The question was at which biaxial strain in the (100) plane the minimum direct gap of AlInCu2O4 (Imm2) reached 1.11 eV, within 0.01 eV. I answered it with calculations using PBEsol in Quantum ESPRESSO. The calculations could only be run at -3, -2, -1 and 0 %.

The starting point was -3 %, and the run there gave 1.34 eV.

The result from the first run, made at an end setting, was too high. Because no setting existed past that end, the search could only continue in one direction, and -1 % gave 1.18 eV.

The last two runs, joined by a straight line, pointed to about -0.1 %. The closest setting I could use was 0 %, and it gave 1.10 eV.

That was within the tolerance of the target, so the search stopped there.